### Finding the strain along [010] under uniaxial stress at which NbVO4 (Cmmm) reaches a target volume per atom

Which strain along [010] under uniaxial stress gives NbVO4 (Cmmm) a volume per atom of 11.619 Å³, allowing 0.010 Å³? The answer comes from calculations with PET-OMat-S, run in UPET. Runs can only be done at 0, +1, +2 and +3 %. Nothing in between is available.

A first run at +2 % gives a value of 11.786 Å³. The value so far is too high. Since stretching a crystal usually gives it more volume, the next run moves to +1 %, which gives 11.702 Å³. A straight line through the last two runs reaches the target at about 0.0 %. The nearest available setting is 0 %, which gives 11.621 Å³. That is close enough to the target of 11.619 Å³, so the search stops here after three runs.

The following table summarizes every run so far, in chronological order.

| strain (%) | volume per atom (Å³) |
|---|---|
| 2 | 11.786 |
| 1 | 11.702 |
| 0 | 11.621 |